### Finding the biaxial strain in the (0001) plane at which InAlN2 (R-3m) reaches a given minimum direct gap

Consider InAlN2 (R-3m). Calculations with PBE+SOC in FLEUR are used to find the biaxial strain in the (0001) plane at which its minimum direct gap equals 2.355 eV, to within 0.008 eV. Before these calculations, the structures were relaxed with PBEsol, a different method. Runs are available only at -0.5, 0, +0.5 and +1 %, and no intermediate settings may be used.

The first run, at -0.5 %, gives 2.392 eV.

The first run sat at the very edge of the available settings, and its value came out too high. That leaves only one direction in which to move, so the next run uses +0.5 %. The result is 2.292 eV.

A linear estimate from the last two points puts the target at roughly -0.13 %, so the next run is at 0 %, the nearest setting we can use. It yields 2.358 eV.

The result lies within the tolerance, and the search for 2.355 eV is complete after three runs.